## Finding the thickness of a film with (010) faces that gives Al2BAs3 (Imm2) a chosen ionisation energy

The aim is an ionisation energy of 4.827 eV for Al2BAs3 (Imm2), within 0.003 eV, and the setting to vary is the thickness of a film with (010) faces. Each run is an r2SCAN calculation in VASP. Runs are possible at 5.7, 11.4, 17.1 and 22.8 Å, and at no other settings.

At 22.8 Å I obtain 4.836 eV. My first run used a setting at one end of the range, and the value came out too high. That leaves settings on one side only, so I try 17.1 Å next, which gives 4.834 eV. The last step went the right way but not far enough, so I go on to 11.4 Å. This gives 4.827 eV. This is near enough to 4.827 eV, and the search is finished.